This search targets a density of 10.16 g/cm³, within 0.03 g/cm³, for ZrHf3O8 (R-3m), varying the pressure. All runs use PBEsol in VASP. Calculations are available only at the following settings: 0, 5, 10 and 15 GPa.

Run 1 is made at 0 GPa and gives 9.84 g/cm³. It is known that pressure raises the density. As the value was too low, the search moved to 10 GPa, and the result was 10.18 g/cm³.

The deviation from the target is within the tolerance. The search therefore ends. Between the runs, the interpolated setting for exactly 10.16 g/cm³ is about 9.41 GPa.